# Worked example: searching crystals of space group P3m1 for a target elastic constant C12

We are looking for an elastic constant C12 of 42 GPa, within 6 GPa, among 8 crystals of space group P3m1. The elastic constant C12 is calculated for one crystal at a time, with PET-OMat-S in UPET. We start from the mean nearest-neighbour distance of the candidates, which earlier calculations provide:

```
candidate    mean nearest-neighbour distance (Å)
ZrHfTaN3                                  2.2364
Pt2IrMo3Si3                               2.5109
Hf4TiNbN6                                 2.2279
TaRuCN                                    2.1217
FePdPt                                    2.6376
InNiAuSn                                  2.6475
TiTaCo9W                                  2.5250
K3NaAg8                                   3.0740
```

Among crystals of space group P3m1, a larger mean nearest-neighbour distance has mostly gone with a lower elastic constant C12 in earlier results, which tells us where to look.

First up is Hf4TiNbN6, with a result of 157 GPa. That's above the target. Next is InNiAuSn, whose mean nearest-neighbour distance is larger at 2.6475 Å, and it gives 75 GPa. Since the result exceeds the target, the next candidate has a larger mean nearest-neighbour distance. This is K3NaAg8 (3.0740 Å), which gives 25 GPa. The search ends without finding a suitable crystal. By our rule and the values computed so far, the mean nearest-neighbour distance should lie between 2.6475 Å and 3.0740 Å, yet none of the remaining candidates falls there. The closest result was for K3NaAg8, which gave 25 GPa.